At which biaxial strain in the (0001) plane does the strain normal to the plane of Si3Ge (P3m1) come to -0.59 %, within 0.10 %? This is determined with Tersoff in LAMMPS. Calculations are available for -2.4, -1.2, +1.2 and +2.4 % only.

At -1.2 %, the first run yields 0.63 %. The result is too high, and a crystal that is stretched in a plane usually gets thinner across it. The next setting is therefore +2.4 %, for which -1.12 % is obtained. From the last two runs, a straight line suggests about +1.3 %. The closest setting available is +1.2 %, which yields -0.58 %. The target is thus met within the tolerance after three runs.

All runs described above are listed below in the order in which they were made.

```
strain (%)	normal strain (%)
-1.2	0.63
2.4	-1.12
1.2	-0.58
```